### Finding the pressure that gives TaMo7 (C2/m) the wanted lattice parameter a

The goal is a lattice parameter a of 5.3747 Å for TaMo7 (C2/m), within 0.0050 Å. We change the pressure and calculate the lattice parameter a with LDA, using GPAW. The available settings are 0, 4, 8 and 16 GPa. No other values can be used.

We start at 0 GPa. The result is 5.4204 Å.

With 8 GPa we get 5.3718 Å. We chose this setting because the last value was too high and pressure usually shortens the lattice parameters.

We are close enough to 5.3747 Å now, so we stop. In total we made two runs.